Using MACE-MPA-0 in MACE, runs at several settings of the strain along [100] under uniaxial stress are made until the transverse strain of Ag4SiGeS6 (P1) lies within 0.07 % of 0.37 %. The available settings are limited to -2, -1, +1 and +2 %.

We start at +1 %, which gives -0.33 %.

So far the value is too low. The next setting, -1 %, is chosen on the side indicated by the fact that a crystal that is stretched in one direction usually shrinks across it, and it gives 0.32 %. The target value 0.37 % is reached within the tolerance, which ends the search.